**Which of the crystals of space group F-43m that contain cadmium has the wanted density**

The goal is to find, among 12 crystals of space group F-43m that contain cadmium, a crystal whose density is 6.640 g/cm³ to within 0.200 g/cm³. The density was computed with PBEsol in VASP 6.6.1, candidate by candidate. For each candidate, the mean atomic mass is already available:

```
candidate   mean atomic mass (u)
CdAu2Sn                      156
Cd2TeSe                      108
CaY4CdSe8                     81
LiIn2Cd                       87
CdAg2Sn                      112
Ga4CdSnO8                     46
LiCd2Ge                       76
Li2TlCd                       83
Cd2AgSn                      113
Ga4CdCuO8                     42
MgSc4CdSe8                    68
Li2InCd                       60
```

The earlier results for crystals of space group F-43m that contain cadmium point to a trend: a higher mean atomic mass mostly goes along with a higher density. That's what guides the choice here.

First up: Cd2AgSn, with a density of 8.712 g/cm³. Too high. Moving to a lower mean atomic mass, the next candidate is Li2TlCd (83 u), which gives 7.171 g/cm³. The linear estimate from the last two results is a mean atomic mass of about 73 u. LiCd2Ge comes closest among those left, with 76 u, and gives 6.639 g/cm³. This one meets the target of 6.640 g/cm³, so the search ends here after three runs.